The goal is a volume per atom of 31.0 Å³, within 0.1 Å³, for Cd3TeSe2 (P3m1), and the setting we vary is the biaxial strain in the (0001) plane. All runs use MACE-MPA-0+D3(BJ) in MACE 0.3.16. Runs are only possible at the following settings: 0, +1, +2 and +3 %.

The first run, at +1 %, gives 31.3 Å³.

Our current value is too high. Physics points the way here: stretching a crystal usually gives it more volume. Following that, we moved to 0 % and obtained 31.0 Å³. This lies within the tolerance of the target, so the search ends here, after two runs.